To find the biaxial strain in the (0001) plane that gives WMoTe2Se2 (P-6m2) a density of 8.88 g/cm³ (within 0.02 g/cm³), I ran VASP with PBE+D3(BJ) at several settings. The calculations can only be done at -0.75, 0, +0.75 and +1.5 %, so those are the values to pick from.

At 0 %, the result was 8.77 g/cm³.

We are too low at this point. It is known that stretching a crystal usually lowers its density. That points to −0.75 %, which gives 8.87 g/cm³.

This lies within the tolerance of the target. The search took two runs.